**Searching crystals of space group Amm2 that contain sulfur for a target formation energy**

Target: a formation energy of −0.80 eV/atom, within 0.02 eV/atom. Candidates: 11 crystals of space group Amm2 that contain sulfur. I calculate them one by one with r2SCAN, in the unnamed plane-wave code.

Earlier calculations give the volume per atom of each candidate:

```
candidate   volume per atom (Å³)
CsSN                       26.06
Zn4SeS3                    20.33
Cd4SeS3                    26.22
Zn3CdSeS3                  21.73
AlWSeS3                    19.87
Zn2Cd2SeS3                 23.12
Nb6PbS16                   23.07
Sr2Ni2S5O                  18.67
ZnCd3SeS3                  24.67
CaTi2PbSO5                 14.77
Na5LiS6                    21.48
```

I rely on a trend seen in earlier results for crystals of space group Amm2 that contain sulfur: a larger volume per atom usually means a higher formation energy. First candidate: Na5LiS6. Result: −1.01 eV/atom. Too low a result was obtained, and the next candidate, Nb6PbS16, was picked for its larger volume per atom of 23.07 Å³. Its result is −0.81 eV/atom. This crystal meets the target. Done after two runs.